I look for a shear modulus of 82.15 GPa, within 3.00 GPa, among 10 crystals that contain tantalum. The calculations are done with MACE-MPA-0 in MACE 0.3.16, one crystal at a time. The table below lists the volume per atom of every candidate, taken from earlier calculations.

```
candidate    structure  volume per atom (Å³)
Ta2NbRu3        P4/mmm                16.151
Li2TaSbO6         P4/m                11.616
Ta2WMoSi8         C222                13.872
Lu2ScTaO7         Ama2                12.454
TaCd2BiO6          R-3                14.198
Ta12AlAgPt2       P2/m                17.261
NaMg14Ta         P-6m2                22.467
TaAsP             C2/m                16.897
TaWSi2Ge2           Cm                14.886
Ta2P3            P-6m2                16.502
```

Among crystals that contain tantalum, a larger volume per atom has mostly gone with a lower shear modulus in earlier results, so I let that steer the search.

The first candidate is NaMg14Ta. It gives 18.08 GPa.

The value falls short, so I look for a smaller volume per atom and pick Ta12AlAgPt2, at 17.261 Å³. Its result is 83.62 GPa.

The result lies within the tolerance of the target, which makes this the crystal I wanted.